CdCu2SnO4 (P312): adjusting biaxial strain in the (10-10) plane to reach a given volume per atom

At what biaxial strain in the (10-10) plane does CdCu2SnO4 (P312) have a volume per atom of 15.007 Å³, to within 0.020 Å³? I find out with calculations in MACE, using MACE-MPA-0. I can only run calculations at the following settings: 0, +1, +2 and +3 %.

I start at +2 % and obtain 14.842 Å³. The value so far is too low. Since stretching a crystal usually gives it more volume, I move to +3 %, which gives 14.993 Å³. With this value inside the tolerance, the search is complete after two runs.